Below, 12 crystals that contain oxygen are examined one at a time until one has a volume per atom within 0.20 Å³ of 11.04 Å³. Each volume per atom is calculated with SevenNet-l3i5 in SevenNet 0.13.0.

The following table lists the known mean atomic mass of each candidate.

| candidate | structure | mean atomic mass (u) |
|---|---|---|
| Ti2TaVO8 | P1 | 37.97 |
| Sr2HfTiO6 | P4mm | 49.76 |
| VCrO4 | Cmmm | 27.82 |
| Ca3HgO4 | P4/mmm | 48.10 |
| MgZn2Cd2O5 | Cm | 45.99 |
| HfGe2SnO8 | I-4 | 47.54 |
| NaLaTa2O6 | P4/mmm | 61.98 |
| SrCaHf2O6 | Imm2 | 58.07 |
| HfTi2PbO6 | R32 | 57.74 |
| Zr3O2 | R-3c | 61.13 |
| MgCu2SiO4 | P-3m1 | 30.43 |
| Ba4Sb2O | I4/mmm | 115.55 |

We rely on a trend seen in earlier results for crystals that contain oxygen. Those with a higher mean atomic mass mostly have a larger volume per atom. First we calculate Sr2HfTiO6, which gives 13.38 Å³. Since the result exceeds the target, the next choice is MgZn2Cd2O5, whose mean atomic mass of 45.99 u is lower. It yields 14.03 Å³. This did not go as the rule of thumb suggested: MgZn2Cd2O5 is further from the target. The mean atomic mass is only part of the picture, so we continue. Since the result exceeds the target, the next choice is Ti2TaVO8, whose mean atomic mass of 37.97 u is lower. It yields 11.17 Å³. This crystal is the one the search was for. It took three runs to find it.